## Search for a target work function among films that contain carbon

Among 11 films that contain carbon, we searched for one with a work function of 4.2 eV to within 0.1 eV. Each candidate was calculated in turn with LDA as implemented in Quantum ESPRESSO 7.5.

Previous calculations give the mean nearest-neighbour distance of all candidates. They are summarised in the table that follows.

| candidate | crystal structure | film | mean nearest-neighbour distance (Å) |
|---|---|---|---|
| Ta5VC6(100) | C2/m | 6.6 Å | 2.115 |
| ZrHf2C3(001) | Immm | 14.6 Å | 2.244 |
| HfMoCN(11-20) | P3m1 | 8.8 Å | 2.092 |
| TaNbC2(11-20) | R-3m | 6.2 Å | 2.102 |
| NbSiC2(10-10) | P6_3mc | 8.3 Å | 1.909 |
| Hf2CN(10-10) | R-3m | 3.7 Å | 2.050 |
| TiVCN(11-20) | R3m | 5.8 Å | 1.937 |
| HfC(110) | rock salt | 4.9 Å | 2.232 |
| Hf3CN2(10-10) | P-3m1 | 5.5 Å | 2.051 |
| ZrHfC2(110) | P4/mmm | 4.6 Å | 2.183 |
| Zr2AlC(11-20) | P6_3/mmc | 8.2 Å | 2.294 |

The search is guided by a trend seen in earlier results for films that contain carbon. In these, a larger mean nearest-neighbour distance is mostly accompanied by a smaller work function.

We started with Hf3CN2(10-10), which gave 4.0 eV.

With the result below the target, we turned to Hf2CN(10-10), whose mean nearest-neighbour distance of 2.050 Å is smaller. It yielded 3.9 eV.

Hf2CN(10-10) did not follow the rule of thumb, since its result lay further from the target. The mean nearest-neighbour distance is thus only a partial guide. Since the value was below the target, we chose a crystal with a smaller mean nearest-neighbour distance. The choice was TiVCN(11-20), at 1.937 Å, which gave 4.2 eV.

It is therefore the crystal that was looked for. The search required three runs.